## WN (wurtzite): determination of the biaxial strain in the (0001) plane that yields a target volume per atom

For WN (wurtzite), the biaxial strain in the (0001) plane is varied until the volume per atom comes within 0.03 Å³ of 11.57 Å³, with each setting calculated in VASP at the PBEsol level. Calculations can be performed only at -3.6, -2.4, -1.2 and 0 %.

Starting at -1.2 %, the first result is 11.42 Å³. The next setting is 0 %, since the value so far is too low and stretching a crystal usually gives it more volume. The run with 0 % returns 11.59 Å³. This result is accepted as within the tolerance, and the search is concluded.